Which of the elemental crystals has the wanted transverse speed of sound

Here the target is a transverse speed of sound of 10.54 km/s, within 0.20 km/s. There are 12 elemental crystals to choose from. We work through them one at a time with SevenNet-l3i5 in SevenNet 0.13.0.

The table shows the volume per atom for every candidate, taken from earlier calculations.

| candidate | structure | volume per atom (Å³) |
|---|---|---|
| Be | hcp | 7.944 |
| Ti | fcc | 17.331 |
| Sn | I4/mmm | 28.111 |
| As | Pm-3m | 20.275 |
| Cu | fcc | 11.791 |
| Rh | fcc | 14.240 |
| C | diamond | 5.693 |
| Te | P3_121 | 35.416 |
| Tc | hcp | 14.597 |
| Ge | diamond | 23.759 |
| Cr | bcc | 11.610 |
| Si | diamond | 20.421 |

Earlier work on elemental crystals helps here. In those crystals, the transverse speed of sound mostly falls as the volume per atom rises. So we pick candidates accordingly.

Our first choice is Cu. The calculation gives 2.12 km/s. That is too low. So we pick a crystal with a smaller volume per atom: Be, whose volume per atom is 7.944 Å³. It gives 5.73 km/s. A smaller volume per atom should bring the value up. So we try C, at 5.693 Å³. The result is 10.42 km/s. So this crystal is the one sought. We stop here.